We wish to determine the pressure for which Ti (P6/mmm) has an elastic constant C12 of 95.5 GPa, allowing a tolerance of 2.0 GPa. Each trial is a calculation with PBEsol, carried out in VASP. Calculations are available only at the following settings: 0, 3, 6 and 12 GPa.

Starting at 12 GPa, we obtain 125.2 GPa. The first run was made at the extreme setting, and the value obtained is too high. Only settings on one side remain, so 3 GPa is taken next. It gives 96.2 GPa. This lies within the tolerance of the target, and the search ends here after two runs.